# Screening crystals that contain fluorine for a given minimum direct gap

We search 14 crystals that contain fluorine for a minimum direct gap of 6.79 eV, within 0.20 eV, calculating one candidate at a time with LDA in GPAW. Previous calculations supply the following values of mean nearest-neighbour distance:

```
candidate	structure	mean nearest-neighbour distance (Å)
SnF2	fluorite	2.4721
CaClF	half-Heusler	2.6107
NaF	rock salt	2.2574
RbLaF4	R-3m	2.3984
Sr2CaF6	P-3m1	2.3680
CsSrF3	cubic perovskite	2.5193
K2HfWF12	Cmmm	1.9747
ScF3	ReO3 type	1.9821
BaCdAsF	P4/nmm	2.6680
CaZnSbF	P4/nmm	2.4996
La2BrNF2	P-6m2	2.4927
Cs2AgBiF6	Fm-3m	2.4360
CaAgTeF	P4/nmm	2.5868
BaCuTeF	P4/nmm	2.6082
```

Previous work on crystals that contain fluorine shows that their mean nearest-neighbour distances and minimum direct gaps mostly move in opposite directions, which guides the selection. First comes CaAgTeF, whose minimum direct gap is 1.37 eV. Too low. The next candidate should have a smaller mean nearest-neighbour distance, so we take NaF (2.2574 Å). Its result is 6.40 eV. The last value is too low. A smaller mean nearest-neighbour distance points to ScF3, at 1.9821 Å, which gives 6.92 eV. The search stops here, since this crystal meets the requirement. It took three runs.